## The lattice parameter c of GeBiSbSe4 (I-4m2) as a function of pressure

At which pressure does GeBiSbSe4 (I-4m2) have a lattice parameter c of 11.12 Å, within 0.03 Å? Calculations with PBEsol in VASP provide the answer. The calculations can only be run at the following settings: 0, 2, 4 and 8 GPa.

We start at 4 GPa and obtain 10.91 Å. Our current result is too low. We know from physics that pressure usually shortens the lattice parameters. This points to 0 GPa as the next setting, and the calculation gives 11.17 Å. Since the results at 0 GPa and 4 GPa bracket the target, we choose 2 GPa, which lies between them, and obtain 11.03 Å. The search therefore ends without a setting that reaches the target within the tolerance. The results for 0 GPa and 2 GPa, which sit next to each other in the range, bracket the target of 11.12 Å, but both lie outside the tolerance. The best we can report is 0 GPa, with 11.17 Å, and a linear interpolation places the target at roughly 0.7 GPa.

Each run mentioned above appears in the table that follows, in the sequence in which it was carried out.

\begin{tabular}{lr}
\hline
pressure (GPa) & c (Å) \\
\hline
4 & 10.91 \\
0 & 11.17 \\
2 & 11.03 \\
\hline
\end{tabular}